# Finding a target lattice parameter a for Al2PN (P3m1) by varying the pressure

Our question is simple to state: what pressure brings the lattice parameter a of Al2PN (P3m1) to 3.39 Å, to within 0.01 Å? Calculations with r2SCANh in VASP will tell us. Runs are available at 0, 2.5, 5 and 7.5 GPa and at no other settings.

Our starting point is 5 GPa, which gives 3.41 Å. The value so far is too high. We know that pressure usually shortens the lattice parameters, so the next setting to try is 7.5 GPa. It gives 3.39 Å. This result is close enough to the target, so the search stops after two runs.